Among 12 crystals that contain magnesium, the one with an elastic constant C13 of 58 GPa, within 3 GPa, is sought. The elastic constant C13 is calculated for one candidate at a time, with LDA in CP2K.

For each candidate, mean nearest-neighbour distance has already been calculated. The results are given in the table.

| candidate | structure | mean nearest-neighbour distance (Å) |
|---|---|---|
| MgSiN2 | P3m1 | 1.77 |
| KYMgN2 | P-4m2 | 2.38 |
| Mg2TiSiO6 | R3 | 1.84 |
| MgPbO2 | P4mm | 2.08 |
| MgS | wurtzite | 2.44 |
| Mg3SeS2 | I-4m2 | 2.47 |
| MgZnSe2 | P3m1 | 2.46 |
| MgGeN2 | R3m | 1.85 |
| MgSnO3 | R-3 | 2.02 |
| MgCdSeS | R3m | 2.49 |
| MgSnN2 | R3m | 2.02 |
| MgHgS2 | R3m | 2.47 |

The choice is guided by earlier results for crystals that contain magnesium. In these, a larger mean nearest-neighbour distance mostly went with a lower elastic constant C13.

The first choice is MgS, with a result of 42 GPa.

Too low a value is found. Next comes KYMgN2, whose mean nearest-neighbour distance is smaller, at 2.38 Å. The result is 8 GPa.

For KYMgN2, the value moved the wrong way. The mean nearest-neighbour distance is therefore not the only factor. The search goes on. We are below the target, so the next crystal should have a smaller mean nearest-neighbour distance. MgSiN2 fits, with 1.77 Å, and gives 69 GPa.

By a linear estimate, a mean nearest-neighbour distance of about 1.88 Å is needed. The closest remaining candidate is MgGeN2 (1.85 Å). The result is 58 GPa.

The target of 58 GPa is met by this crystal. The search stops here.